Tuning the volume per atom of LiNbO3 (R-3c) by pressure

The question is which pressure brings the volume per atom of LiNbO3 (R-3c) to 9.9 Å³, within 0.1 Å³. It is answered by PET-MAD-S 1.6+D3(BJ) calculations carried out with UPET 0.3.1. Runs are available at 0, 5, 10 and 20 GPa and at no intermediate or further settings.

A first run at 20 GPa results in 9.5 Å³.

It is known that pressure lowers the volume per atom. With the current value too low, this points to 10 GPa as the next setting. The run gave 9.9 Å³.

This meets the target within the tolerance. The search stops here, with two runs made in total.